## Finding the pressure at which CoPt3Si3Ge (Pm) reaches a target lattice parameter a

We look for the pressure that brings the lattice parameter a of CoPt3Si3Ge (Pm) to 5.44 Å (tolerance 0.01 Å), calculating with PBE in VASP. The choice is limited to 0, 2, 4 and 8 GPa. Settings in between can't be run.

We start at 4 GPa and get 5.47 Å. So far the result is too high. We know that pressure usually shortens the lattice parameters. That points to 8 GPa, which gives 5.44 Å. This meets the target, and we stop.